# Screening of tellurium-doped crystals for a target gap between filled and empty levels

Which of 10 tellurium-doped crystals has a gap between filled and empty levels of 2.599 eV, within 0.200 eV, is examined here with HSE06 in the unnamed code, the gap between filled and empty levels being calculated for one candidate at a time.

The distance to the site's neighbours of each candidate, known from earlier calculations, is listed in the following table.

| candidate | crystal structure | defect | mean distance to neighbours (Å) |
|---|---|---|---|
| ZnAg2SnS4 | I-42m | Te-doped, cell of 32 atoms | 2.724 |
| GeO2 | P3_121 | Te-doped, cell of 27 atoms | 1.950 |
| SnO2 | P4_2/mnm | Te-doped, cell of 24 atoms | 2.136 |
| GaCdSbSe | R3m | Te-doped, cell of 52 atoms | 2.795 |
| SiO2 | I-42d | Te-doped, cell of 24 atoms | 1.946 |
| In2O3 | R-3c | Te-doped, cell of 40 atoms | 2.179 |
| SnS2 | Fd-3m | Te-doped, cell of 48 atoms | 2.849 |
| Zn2Si2As3P | C2 | Te-doped, cell of 32 atoms | 2.633 |
| CdS | wurtzite | Te-doped, cell of 48 atoms | 2.845 |
| ZnGeSb2 | I-42d | Te-doped, cell of 32 atoms | 2.742 |

In earlier results for tellurium-doped crystals, crystals with a larger distance to the site's neighbours were mostly found to have a smaller gap between filled and empty levels, and this was taken into account in choosing the next candidate.

A value of 0.000 eV is found for the first candidate, Te-doped In2O3. This result is too low, so a crystal with a smaller distance to the site's neighbours is taken next: Te-doped SiO2, with a distance to the site's neighbours of 1.946 Å. It gives 5.457 eV. A straight-line estimate through the latest two results gives a distance to the site's neighbours of about 2.068 Å. Of the candidates not yet calculated, Te-doped SnO2 lies nearest, at 2.136 Å, and yields 1.781 eV. The result lies below the target. Accordingly, Te-doped GeO2, whose distance to the site's neighbours of 1.950 Å is smaller, is calculated next and gives 4.561 eV. After four runs, the search was concluded without a match. A distance to the site's neighbours between 1.950 Å and 2.136 Å is indicated for the sought crystal by the guiding rule and the data collected, but no untried candidate lies within that range. The nearest result was that of Te-doped SnO2, 1.781 eV.